**Finding the thickness of a film with (001) faces that gives FeNi (C2/m) a chosen net spin moment per atom**

Our question is at what thickness of a film with (001) faces the net spin moment per atom of FeNi (C2/m) reaches 1.785 μB, allowing a tolerance of 0.004 μB. To answer it, we run calculations with r2SCAN in VASP. It is important to know that the atomic positions and cell shapes came from an earlier relaxation with PBEsol. Only 4.3, 8.5, 12.8 and 17 Å are available as settings for the runs, and any answer must be chosen from among them.

We begin with a first run at 12.8 Å, which gives 1.798 μB.

The value is above the target. Since one run does not show the direction, we try 8.5 Å next and get 1.812 μB.

That change moved the value away from the target. We therefore turn around and try 17 Å, which gives 1.786 μB.

That result is close enough to the target, 1.785 μB, and the search ends after three runs.

For reference, here are all of these runs again, in the order they were made.

\begin{tabular}{lr}
\hline
thickness (Å) & net moment per atom (μB) \\
\hline
12.8 & 1.798 \\
8.5 & 1.812 \\
17 & 1.786 \\
\hline
\end{tabular}